The following question is considered: at which share of S replaced by Se is a transverse speed of sound of 3.75 km/s obtained for CaS (rock salt), within 0.05 km/s? It is answered by calculations with r2SCAN in VASP 6.6.1. The settings open to calculation are restricted to 0, 25, 50, 75 and 100 %.

A value of 3.43 km/s results from the first run, at 50 %.

The result lies below the target, and one run does not indicate the direction of change. A second run is therefore made at 75 %, giving 3.15 km/s.

From a straight line through the two most recent results, the target is expected at about 21 %. At 25 %, the closest setting available, 3.76 km/s is obtained.

The deviation from the target of 3.75 km/s is within the tolerance, so the search stops here, after three runs in all.